This entry records the search for the biaxial strain in the (0001) plane at which the in-plane stress of GaInSbP (P3m1) reaches -1.390 GPa, within 0.300 GPa. Each run is a PET-OMat-S calculation performed in UPET. Calculations are available only at the following settings: -2.4, -1.2, +1.2 and +2.4 %.

The first run, at -2.4 %, gives -3.035 GPa. So far the result is too low. It is known that more stretching needs more tensile stress. The search therefore moves to +1.2 %, which yields 1.323 GPa. The straight line defined by the last two runs meets the target at approximately -1.0 %. The next run is therefore made at -1.2 %, the nearest available setting, giving -1.424 GPa. This is close enough to the target of -1.390 GPa to satisfy the tolerance. The search therefore ends, having required three runs.